The search determines the strain along [001] under uniaxial stress at which the transverse strain of Al3Ga5N8 (Cm) reaches 0.398 % to within 0.040 %, using PBEsol calculations in VASP. The runs are restricted to -1.5, -0.75, +0.75 and +1.5 %.

Initially, at +1.5 %, the value is -0.359 %.

It is known that a crystal that is stretched in one direction usually shrinks across it. As the value obtained so far is too low, -0.75 % is chosen next and yields 0.185 %.

A linear estimate places the target at about -1.63 %. The run at the nearest setting, -1.5 %, yields 0.376 %.

As this lies within the tolerance, no further runs are needed. The search took three runs.